At which biaxial strain in the (001) plane does HfNiGe (half-Heusler) reach a band gap of 0.560 eV, to within 0.007 eV? This is settled by WC calculations run in GPAW. Available settings for the runs: -3.6, -2.4, -1.2 and 0 %, and no others.

Starting point 0 % yields 0.598 eV. With the starting run at the edge of the range and its value too high, all remaining candidates lie on one side. Result for -2.4 %: 0.515 eV. From the last two runs, a linear estimate gives roughly -1.1 %. The closest setting that can be run is -1.2 %, and it yields 0.559 eV. Close enough to 0.560 eV. Done after three runs.